**Finding the strain along [0001] under uniaxial stress that gives HfN (NiAs type) the wanted maximum zone-centre phonon frequency without LO shift**

I want to know at which strain along [0001] under uniaxial stress the maximum zone-centre phonon frequency without LO shift of HfN (NiAs type) comes to 628 cm⁻¹, within 3 cm⁻¹. To find out, I run PBE calculations in VASP 6.6.1. The settings at which I am able to carry out runs are -1.6, -0.8, 0, +0.8 and +1.6 %.

At −1.6 % the calculation gives 672 cm⁻¹. Since I began at an extreme setting and the value was too high, every remaining candidate lies on one side of it. I therefore move to −0.8 % and obtain 658 cm⁻¹. From the last two runs, a straight line suggests about +0.91 %. I take +0.8 %, the nearest available setting, which gives 628 cm⁻¹. This is within the tolerance, so the search ends here.